Which of 13 crystals of space group R3 has a volume per atom of 11.32 Å³, to within 0.20 Å³? To answer this, the volume per atom is calculated for one candidate at a time, with SevenNet-0 in SevenNet.

For each candidate we already know the mean atomic mass, as listed below.

```
candidate,mean atomic mass (u)
Na2TaNbO6,41.58
Zn6TeSeS4,60.59
LiHf2BiO6,66.89
AlInGeSnO6,42.91
LiZr2BiO6,49.44
Na3Ta2AgSb2O12,48.71
LaFe2BiO6,55.56
Sc2AlGa3In2O12,37.38
AlInO3,37.96
TaNbMoP3,77.12
Al2SnPbO6,47.59
MgZnSi2O6,24.18
Ba3Mg2HgB3O9F3,42.60
```

For crystals of space group R3, previous results indicate that the volume per atom is mostly larger where the mean atomic mass is higher. The search makes use of this when choosing the next crystal.

The search begins with AlInGeSnO6, for which the calculation gives 11.98 Å³.

Since the value exceeds the target, the next candidate should have a lower mean atomic mass. This is AlInO3, at 37.96 u, which yields 11.20 Å³.

This crystal meets the requirement, and the search is complete.